This example asks at which share of Sb replaced by Te the distance to the site's neighbours of Al3GaIn2Sb6 (Cm) equals 2.8570 Å, to within 0.0003 Å. We answer it by calculations in UPET with PET-MAD-S 1.6. Calculations are available only at the following settings: 0, 5.56, 8.33 and 16.67 %.

The first run, at 0 %, gives 2.7578 Å. Since the first run already sat at one end of the range of settings and its value was too low, the remaining candidates all lie on one side of it. Of these, 8.33 % comes next, and it gives 2.8571 Å. With this, the target of 2.8570 Å is met within the tolerance, and the search is complete.